To find which of 9 crystals that contain oxygen has a band gap of 1.168 eV within 0.100 eV, we run PBEsol calculations in GPAW, one candidate at a time. For reference, the following table lists the formation energy of each candidate, taken from earlier calculations.

```
candidate           formation energy (eV/atom)
CaGe2Sn3O6 (Cm)                         -1.517
Na2TaNbO6 (R3m)                         -2.611
Sr2FeCoO6 (P4/mmm)                      -1.930
BaSrSn2O4 (P2_1)                        -2.064
HfSi3O8 (C2/m)                          -2.794
Mg4ZrSnO8 (P2/m)                        -2.655
Zn4SiGeO8 (P3m1)                        -1.709
KScTi2O6 (Pmm2)                         -3.021
MgHg3O4 (Pm)                            -0.831
```

Earlier work on crystals that contain oxygen suggests a helpful rule for them: where the formation energy is higher, the band gap is mostly smaller. This guides the choice. Our first calculation, for Mg4ZrSnO8, yields 3.539 eV. With the result above the target, we try CaGe2Sn3O6, whose formation energy of -1.517 eV/atom is higher. Its result is 1.100 eV. That settles it: this is the crystal the search set out to find.